Among 15 crystals of two elements, we look for a maximum zone-centre phonon frequency without LO shift of 1105.33 cm⁻¹ within 30.00 cm⁻¹, computing each candidate with AM05 in Quantum ESPRESSO.

We start from the mean atomic mass, which is known for all candidates:

```
candidate    structure  mean atomic mass (u)
GaN          rock salt                 41.87
Au2Pb      cubic Laves                200.38
ZrN          rock salt                 52.62
CdTe         rock salt                120.00
YH2           fluorite                 30.31
CsI          CsCl type                129.91
NbP             I4_1md                 61.94
LaMg         CsCl type                 81.61
InRh         CsCl type                108.86
ZnTe         rock salt                 96.49
SiC        zinc blende                 20.05
BiTe         rock salt                168.29
ZnS           wurtzite                 48.72
InPt3       Cu3Au type                175.01
NbAs            I4_1md                 83.91
```

Among crystals of two elements, a higher mean atomic mass has mostly gone together with a lower maximum zone-centre phonon frequency without LO shift in earlier results, and the search makes use of this.

Candidate one is NbP, which yields 390.96 cm⁻¹. The result lies below the target. We move to a lower mean atomic mass and choose YH2 (30.31 u), which yields 1109.67 cm⁻¹. This crystal is the one the search looks for, and the search ends after two runs.